**Finding a crystal with the wanted minimum direct gap among crystals that contain silicon**

Among 10 crystals that contain silicon, we look for one with a minimum direct gap of 2.43 eV, to within 0.08 eV. Each candidate is calculated in turn, with HSE06 in PySCF 2.15.1. For the structures, we relied on a prior relaxation with PBE. We start from the known mean atomic mass of each candidate:

| candidate | structure | mean atomic mass (u) |
|---|---|---|
| TiSiO4 | Cmmm | 23.32 |
| Si2Sn | P3m1 | 58.29 |
| SiSn | Imm2 | 73.40 |
| Si7Ge | P-4m2 | 33.65 |
| SiGe3 | P-3m1 | 61.49 |
| ZrSiO4 | F-43m | 30.55 |
| SiGe7 | P3m1 | 67.06 |
| Si5Ge | P3m1 | 35.51 |
| SiGe | P-3m1 | 50.36 |
| Si7C | P-4m2 | 26.08 |

The choice is guided by earlier results for crystals that contain silicon, in which those with a higher mean atomic mass mostly have a smaller minimum direct gap.

The first candidate, SiGe, comes out at 0.56 eV.

Too low, so we move to a lower mean atomic mass and try Si7Ge (33.65 u), which gives 1.35 eV.

That is too low, so next we take a crystal with a lower mean atomic mass: TiSiO4, whose mean atomic mass is 23.32 u. It gives 2.46 eV.

This crystal meets the target, and we stop after three runs.